### Screening crystals that contain silicon by band gap

The aim was to find, among 13 crystals that contain silicon, one whose band gap is 7.453 eV to within 0.300 eV, calculating candidates one after another with HSE06 in Quantum ESPRESSO 7.5. The crystal structures had been relaxed beforehand with r2SCAN. The mean atomic mass, already known for every candidate, is listed below.

| candidate | mean atomic mass (u) |
|---|---|
| La2Si2O7 (C2/m) | 40.54 |
| Mg2ZrSiO6 (R3) | 26.39 |
| WSi2 (P6_222) | 80.00 |
| Ca2AgAu3Si2S8 (P2) | 68.22 |
| ScNbSi2O8 (I-4m2) | 26.84 |
| SiO2 (P6_222) | 20.03 |
| TiSi2O6 (C2) | 22.23 |
| TiSi4C5 (R3m) | 22.03 |
| HfSi3C4 (Amm2) | 38.85 |
| TiSi2C3 (P3m1) | 23.34 |
| ZrBeSi (P6_3/mmc) | 42.77 |
| Al2SiO5 (C2/c) | 20.26 |
| Ca2Ag3AuSi2S8 (P2) | 57.09 |

In earlier results for crystals that contain silicon, the band gap was mostly smaller where the mean atomic mass was higher. The search uses this as a guide.

1. Starting with Mg2ZrSiO6, we obtain 6.437 eV.
2. As this falls short of the target, we moved to SiO2, a crystal with a lower mean atomic mass (20.03 u), which gives 7.504 eV.

The result falls within the tolerance, so this is the crystal the search was looking for.